Finding a crystal with the right mean nearest-neighbour distance among crystals of space group Imm2

Among 10 crystals of space group Imm2, we are looking for one with a mean nearest-neighbour distance of 1.8143 Å, within 0.0300 Å. We compute the mean nearest-neighbour distance for one crystal after another, using r2SCAN in the unnamed code.

The table below gives the mean atomic mass of each candidate, which we know in advance.

| candidate | mean atomic mass (u) |
|---|---|
| TiAu7Pt | 180 |
| Zn2CdWO6 | 52 |
| CuSiO3 | 28 |
| TiTaNbC3 | 60 |
| TaNbN2 | 75 |
| Al2In3Sb5 | 101 |
| Ti2NbMoN2 | 52 |
| Mg2Zn2SiSnO8 | 32 |
| Ta2AsP | 117 |
| TaNbAsP | 95 |

We can use a trend from earlier results: among crystals of space group Imm2, the mean atomic mass and the mean nearest-neighbour distance mostly rise together. So when the mean nearest-neighbour distance should be larger, we pick a candidate whose mean atomic mass is higher.

We begin with Al2In3Sb5. The calculation gives 2.7235 Å.

Too high. CuSiO3, whose mean atomic mass is 28 u, is lower in mean atomic mass and gives 1.8100 Å.

That settles it: this is the crystal we were looking for, found after two runs.